# Which biaxial strain in the (0001) plane gives In4Sb2AsP (P3m1) the volume per atom we want?

Calculations with MACE-MPA-0+D3(BJ), run in MACE 0.3.16, are used here to find the biaxial strain in the (0001) plane that brings the volume per atom of In4Sb2AsP (P3m1) to 30.56 Å³ within 0.04 Å³. The calculations can only be run at a fixed set of settings: -2.25, -1.5, -0.75 and 0 %.

A first calculation is made at 0 %. It returns 30.84 Å³. The result so far is too high, and physics points the way: stretching a crystal usually gives it more volume. Moving accordingly to -1.5 % gives 30.24 Å³.

A linear estimate puts the target at about -0.70 %. With -0.75 % as the closest available setting, the calculation returns 30.54 Å³. This lands close enough to the target of 30.56 Å³, and the search stops there.